This page tracks a search: what pressure brings the lattice parameter a of K3Sb (P6_3/mmc) to 5.871 Å, to within 0.020 Å? The calculations use PET-OMAD-S in UPET. We pick the answer from 0, 1, 2 and 4 GPa, because those are the only settings we can run.

Starting at 0 GPa, we obtain 6.011 Å. With the value too high, we turn to 1 GPa, because pressure usually shortens the lattice parameters. This run gives 5.875 Å. That is within the tolerance, so no further runs are needed.